# Dependence of the band gap of LuYAl2O6 (P-3m1) on the pressure

Calculations with PBE, performed in CP2K 2026.2, are used to find the pressure at which LuYAl2O6 (P-3m1) has a band gap of 3.95 eV, allowing a deviation of 0.05 eV. Calculations are available only at the settings 0, 5, 10 and 20 GPa.

The first run, at 0 GPa, gives 3.48 eV. The result of the first run, made at an end of the range, is too low. Only settings on one side are left, and 10 GPa comes next, giving 3.78 eV. The last two results, joined by a straight line, point to about 15.7 GPa. Since the nearest available setting is 20 GPa, the next run is made there. It gives 4.04 eV. No setting satisfies the tolerance in this case. The results for 10 GPa and 20 GPa, which are neighbours among the available settings, bracket the target of 3.95 eV without either coming close enough. The best of them is 20 GPa, with 4.04 eV. On a straight line between the two results, the target corresponds to about 16.5 GPa.